### Volume per atom of AlGaIn6N8 (P3m1) as a function of biaxial strain in the (0001) plane

Problem: find the biaxial strain in the (0001) plane at which the volume per atom of AlGaIn6N8 (P3m1) reaches 14.473 Å³ within 0.040 Å³. The volume per atom is calculated with PET-OMat-S in UPET 0.3.1. The set of permitted settings is restricted to -1.2, 0, +1.2 and +2.4 %.

Run 1: at 0 %, result 14.713 Å³. The setting −1.2 % is chosen next, since the value so far is too high and stretching a crystal usually gives it more volume. The calculation at −1.2 % gives 14.474 Å³. The result lies within the tolerance, so the search ends here.